The question here is at which biaxial strain in the (010) plane the volume per atom of BN (Fmm2) reaches 8.071 Å³, within 0.040 Å³. Calculations with LDA in SIESTA 5.4.2 answer it. One thing to be aware of is that the setting cannot be varied freely. Runs are possible at -2.4, -1.2, 0, +1.2 and +2.4 % and at no other values.

The first run, at 0 %, gives 8.525 Å³. The current result is too high, and stretching a crystal usually gives it more volume. Putting those two together, the next setting to try was -1.2 %. It gave 8.310 Å³. From the last two runs, a linear estimate gives about -2.5 %. Taking the nearest available setting, -2.4 %, the result is 8.097 Å³. Since this is within the tolerance, the search is finished, with three runs in total.

Below are all the runs described above, listed in the order I made them.

```
strain (%)  volume per atom (Å³)
0                          8.525
-1.2                       8.310
-2.4                       8.097
```